Aim of this series: pick out, from 9 crystals of space group P312 that contain oxygen, a crystal with a minimum direct gap of 2.0 eV within 0.1 eV, calculating one candidate at a time with PBE in CP2K. The table below records the formation energy of the candidates, taken from earlier calculations.

\begin{tabular}{lr}
\hline
candidate & formation energy (eV/atom) \\
\hline
LiNiClO6 & -0.19 \\
PbBiSbO6 & -0.89 \\
LiNiIO6 & -0.48 \\
LaHfTaO6 & -3.37 \\
LaTiTaO6 & -3.20 \\
PbSbPO6 & -1.37 \\
LaZrTaO6 & -3.29 \\
LiNiBrO6 & -0.27 \\
SrMoGeO6 & -2.09 \\
\hline
\end{tabular}

Earlier results for crystals of space group P312 that contain oxygen showed that those with a higher formation energy mostly had a smaller minimum direct gap. This guided the choice of candidates. A first calculation on LiNiBrO6 gave a minimum direct gap of 1.0 eV. The last result was below the target. Next was PbBiSbO6, chosen for its lower formation energy of −0.89 eV/atom, and it gave 1.1 eV. Below target, so the search went to SrMoGeO6, whose formation energy of −2.09 eV/atom is lower. Result: 2.0 eV. That matched the target of 2.0 eV within the tolerance, and the search among crystals stopped here.